### The minimum direct gap of SiO2 (I-42d) as a function of shear strain between [100] and [001]

For SiO2 (I-42d), we want the shear strain between [100] and [001] at which its minimum direct gap equals 6.500 eV within 0.005 eV. Runs with r2SCAN in VASP settle this. The settings available for the runs were 0, +2.25, +4.5 and +6.75 %, and no others.

At 0 %, the first calculation gives 6.526 eV. With the first run at an extreme setting and its value too high, every remaining setting lies on one side of it. Of these, we take +2.25 % next, and it gives 6.515 eV.

A linear estimate from the last two runs puts the target near +5.3 %, so we run at +4.5 %, the closest setting available, and get 6.489 eV. Between the neighbouring settings +2.25 % and +4.5 %, the result passes from one side of 6.500 eV to the other, yet neither value is within the tolerance. We therefore keep +4.5 %, which gives 6.489 eV. A straight line through the two results suggests that the target would be met at about +3.5 %.